Searching crystals of space group Cmmm that contain oxygen for a target density

Among 10 crystals of space group Cmmm that contain oxygen, one with a density of 10.50 g/cm³, within 0.10 g/cm³, is sought. Each candidate gets a separate PBEsol calculation in VASP. The table lists the known mean atomic mass of each candidate.

```
candidate,mean atomic mass (u)
La4FeCuO8,57
WGeO4,53
HfTiO4,48
Nb3VO8,38
TaWO4,71
HfNb3O8,49
Ba2SrNb3O9,52
NbSnO4,46
TiTaO4,49
La3Sc2TiO9,47
```

Earlier results for crystals of space group Cmmm that contain oxygen show that a higher mean atomic mass mostly goes with a higher density. This guides the choice. The first run, on Nb3VO8, yields 5.63 g/cm³. A higher mean atomic mass should raise the result, so TaWO4 (71 u) follows and gives 10.45 g/cm³. With this result, the crystal sought is found after two runs.